This section searches 13 films that contain oxygen for one with an ionisation energy of 6.7 eV to within 0.1 eV, calculating the ionisation energy of each candidate in turn with PBEsol in GPAW 26.7.0. Values of the mean nearest-neighbour distance from earlier calculations are given for each candidate in the table below.

```
candidate       crystal structure                    film  mean nearest-neighbour distance (Å)
Mg2ZnSnO4(110)                  –  8 Å, Sn at the surface                                 2.10
AlCoO3(11-20)                 R-3                   9.6 Å                                 1.84
GeSnO4(010)                  Cmmm                  13.1 Å                                 1.94
TaAgO3(11-20)                R-3c                   8.2 Å                                 2.00
NbInO4(001)                  P2/c                   5.1 Å                                 1.90
Zn3Se2O(10-10)                  –  10 Å, O at the surface                                 2.19
BaZnSO(100)                  Cmcm                   9.8 Å                                 2.21
CoSbO4(110)                  Imma                   4.2 Å                                 1.86
ZrHfO4(001)                P2_1/c                   8.0 Å                                 2.01
YOF(0001)                    R-3m                  18.8 Å                                 2.29
HfSiO4(100)               P-42_1m                   4.5 Å                                 1.70
LuVO4(001)                 I4_1/a                   5.5 Å                                 1.79
ZrO2(110)                I4_1/amd                   5.7 Å                                 1.95
```

Trend for films that contain oxygen from earlier results: larger mean nearest-neighbour distance, mostly lower ionisation energy. The search follows this trend. The first candidate is HfSiO4(100). Its ionisation energy comes out as 8.2 eV. The value is above the target. The next candidate, GeSnO4(010), has a larger mean nearest-neighbour distance (1.94 Å) and gives 7.5 eV. Linear estimate from the last two points: target at a mean nearest-neighbour distance of about 2.21 Å. Closest remaining candidate: BaZnSO(100), at 2.21 Å. Result: 4.6 eV. By a linear estimate, the target corresponds to a mean nearest-neighbour distance of roughly 2.01 Å. Of those left, ZrHfO4(001), at 2.01 Å, is the closest and yields 6.4 eV. The straight line through the two latest results reaches the target near a mean nearest-neighbour distance of 1.98 Å. The nearest candidate left is TaAgO3(11-20), at 2.00 Å, which gives 5.9 eV. Contrary to the rule, TaAgO3(11-20) lies further from the target than the previous candidate, so the mean nearest-neighbour distance does not determine the result alone. Since the result falls short of the target, the search turns to ZrO2(110), whose mean nearest-neighbour distance is smaller, at 1.95 Å. Its result is 6.7 eV. This crystal satisfies the tolerance for the target value 6.7 eV, which ends the search after six runs.